The goal is an effective electron mass of 0.6 mₑ, within 0.1 mₑ, among 10 crystals that contain magnesium. Each candidate is calculated in turn, using mBJ in VASP 6.6.1. Before these calculations, the crystal structures were relaxed with r2SCAN. Known values of the minimum direct gap, taken from earlier calculations, are given for all candidates in the table.

| candidate | structure | minimum direct gap (eV) |
|---|---|---|
| MgZnCdO3 | Cmc2_1 | 2.73 |
| MgZn2SeS2 | I-4m2 | 3.53 |
| Mg2SiSnO6 | Cm | 4.04 |
| MgTiO3 | C2/m | 4.67 |
| MgCdGePbO6 | R3 | 1.68 |
| Mg3Zn2CdTe6 | Pm | 2.32 |
| MgSiAs2 | I-42d | 1.90 |
| LaYMgO4 | I4mm | 4.23 |
| MgZn4CdO6 | P2/m | 2.83 |
| MgPbS2 | P3m1 | 2.47 |

The choice is guided by earlier results for crystals that contain magnesium: where the minimum direct gap is larger, the effective electron mass is mostly larger as well. The first candidate is MgZn4CdO6, with an effective electron mass of 0.3 mₑ. With the result too low, we turn to MgZn2SeS2, which has a larger minimum direct gap (3.53 eV). Result: 0.3 mₑ. Too low. Moving to a larger minimum direct gap, we try LaYMgO4 (4.23 eV) and get 1.1 mₑ. A straight line through the last two results puts the target at a minimum direct gap of about 3.79 eV. Of the candidates left, Mg2SiSnO6 comes nearest with 4.04 eV, and it gives 0.6 mₑ. Mg2SiSnO6 meets the target with 0.6 mₑ, after four runs.